**Selection from crystals that contain hydrogen by density**

Which of 10 crystals that contain hydrogen has a density of 2.1 g/cm³, within 0.1 g/cm³? The density is calculated with PBE in Quantum ESPRESSO, one candidate at a time. The table below gives the known mean atomic mass of each candidate.

\begin{tabular}{lrr}
\hline
candidate & structure & mean atomic mass (u) \\
\hline
Ba3CaH8 & Pm-3m & 38 \\
SrH2 & fluorite & 30 \\
RbNa3H4 & Pm-3m & 20 \\
Ti2HF & P-4m2 & 29 \\
CsTlHBr & P4mm & 105 \\
NaLiPtH4 & I-4m2 & 33 \\
NaAgH2O2 & Pm & 27 \\
SrLiTiH6 & F-43m & 16 \\
ZnAg2GeH8 & P3m1 & 30 \\
ScHF2 & P4/mmm & 21 \\
\hline
\end{tabular}

Earlier results for crystals that contain hydrogen show that a higher mean atomic mass mostly comes with a higher density. This trend guides the choice of candidates.

The calculation for RbNa3H4, chosen first, gives a density of 1.8 g/cm³.

The result is too low. The next candidate, NaAgH2O2, has a higher mean atomic mass (27 u) and gives 4.0 g/cm³.

A linear estimate based on the last two results points to a mean atomic mass of about 21 u, and ScHF2, the nearest remaining candidate at 21 u, yields 2.2 g/cm³.

At 2.2 g/cm³, the result for ScHF2 meets the target. In total, three runs were made.